One at a time, 14 crystals that contain nitrogen are calculated with SevenNet-0 in SevenNet 0.13.0 until one reaches a Young's modulus of 122.0 GPa, within 9.0 GPa.

Earlier calculations provide these volumes per atom for the candidates:

```
candidate    structure  volume per atom (Å³)
HfGeN2          P4/mmm                11.841
ScGaN2            R-3m                10.648
Al2Ga4AsN5        P3m1                13.090
YGa3N4           Pm-3m                11.419
NbMoN2            Pmm2                10.706
InN          rock salt                13.069
YScN2           P4/mmm                13.296
Nb2CN             Imm2                11.521
TiNbN2           P-6m2                10.489
CrW2MoN4         P-3m1                 9.924
YAl2Ga2InN6         Cm                13.162
Li3IrN           Pm-3m                11.550
ScInN2          Pmn2_1                15.364
Ti3Nb2N5          R-3m                10.166
```

For crystals that contain nitrogen, earlier results show volume per atom and Young's modulus mostly moving in opposite directions. A larger volume per atom therefore points to a lower Young's modulus.

1. The search starts with NbMoN2, which gives 302.5 GPa.
2. A larger volume per atom should lower the result, so YScN2 (13.296 Å³) follows and gives 254.5 GPa.
3. Above the target. Next is ScInN2, whose volume per atom is larger at 15.364 Å³, giving 122.9 GPa.

With this result, the crystal sought is found after three runs.